**Searching among crystals of the NiAs type for a given volume per atom**

Among 12 crystals of the NiAs type, we look for one whose volume per atom is 9.55 Å³, to within 0.50 Å³. Each candidate is calculated in turn with PBEsol, using VASP.

The following table lists the known mean atomic mass of every candidate.

```
candidate	mean atomic mass (u)
NiB	34.75
GaN	41.87
CdO	64.20
VAs	62.93
GaSb	95.74
AlSb	74.37
ZnCu	64.46
InSb	118.29
TaS	106.50
CoRu	80.00
NbCu	78.23
PdBi	157.70
```

Earlier results for crystals of the NiAs type show that those with a higher mean atomic mass mostly have a larger volume per atom. This guides the choice of the next candidate. The first candidate is AlSb, whose volume per atom comes out as 23.14 Å³. Too high. Following the rule of thumb, we choose NiB, whose mean atomic mass of 34.75 u is lower, and find 8.33 Å³. The two latest results, taken on a straight line, point to a mean atomic mass of roughly 38.01 u. We choose GaN, whose mean atomic mass of 41.87 u is the nearest remaining, and obtain 9.64 Å³. Since the result is within the tolerance, the search has found its crystal.